For NiPtSi (P6_3/mmc), we search for the pressure that brings the volume per atom to 12.731 Å³. A result within 0.030 Å³ counts as a match. The method is PBE, and the program is CP2K. Only the following settings are possible for the runs: 0, 2.5, 5, 7.5 and 10 GPa.

The first result, at 0 GPa, is 12.905 Å³. It is known that pressure lowers the volume per atom. The current value is too high, so the next setting was 5 GPa. This run gave 12.605 Å³. The last two runs give a linear estimate of about 2.9 GPa. The nearest available setting is 2.5 GPa. It gives 12.748 Å³. That is close enough to the target of 12.731 Å³. The search stops here.